### Finding the biaxial strain in the (0001) plane at which MnCoNi (P3m1) reaches a target density of states near the Fermi level

We want a density of states near the Fermi level of 1.818 states/eV per atom for MnCoNi (P3m1), within 0.010 states/eV per atom. The setting to change is the biaxial strain in the (0001) plane. All runs are LDA calculations in FLEUR. The crystal structures were relaxed beforehand with PBEsol. The available settings are -3, 0, +1.5 and +3 %. Runs at any other setting are not possible.

We start at -3 %. The result is 1.612 states/eV per atom. The first run already sat at an end of the range and came out too low. So the search can only move in one direction. We try 0 % next. It gives 1.692 states/eV per atom. We draw a straight line through the last two results. It meets the target near +4.7 %. We run at +3 %, the closest setting, and get 1.812 states/eV per atom. It is within the tolerance. So three runs were enough to reach the target.

The table below lists all runs in the order they were made.

| strain (%) | DOS within 0.2 eV of the Fermi level (states/eV per atom) |
|---|---|
| -3 | 1.612 |
| 0 | 1.692 |
| 3 | 1.812 |